Task: find the share of Zr replaced by Al at which the volume per atom of ZrB2 (P6/mmm) reaches 10.07 Å³, within 0.08 Å³. Each run calculates the volume per atom with PBEsol in VASP. The available settings are 0, 33.3, 66.7 and 100 %. Runs at other settings are not possible.

The search starts at 100 % with a result of 8.48 Å³. The first run was made at an end of the range, and its value falls short of the target. This leaves settings on one side only, and 66.7 %, run next, gives 9.21 Å³. The linear estimate from the last two runs is about 27 %. The next run uses the nearest available setting, 33.3 %, and gives 9.65 Å³. A straight line through the last two runs reaches the target at about 1 %. The nearest available setting, 0 %, gives 10.09 Å³. This is within the tolerance, so the search ends.